# Minimum optical phonon frequency of CaCN2 (R-3m) as a function of biaxial strain in the (0001) plane

We want the biaxial strain in the (0001) plane at which CaCN2 (R-3m) has a minimum optical phonon frequency of 234.0 cm⁻¹, to within 1.0 cm⁻¹. The runs below use PET-MAD-S 1.6 in UPET 0.3.1. Keep in mind that the calculations are available at -0.75, 0, +0.75 and +1.5 % and at no other settings.

Starting at 0 %, we obtain 253.4 cm⁻¹. That is too high, and a single run does not tell us which way to move. A second run at -0.75 % gives 257.3 cm⁻¹. Wrong direction. The next run is on the other side, at +0.75 %, and yields 243.6 cm⁻¹. A straight line through the last two runs reaches the target at about +1.80 %. The nearest available setting is +1.5 %, which gives 233.9 cm⁻¹. This falls inside the tolerance, so no further runs are needed. In total the search took four runs.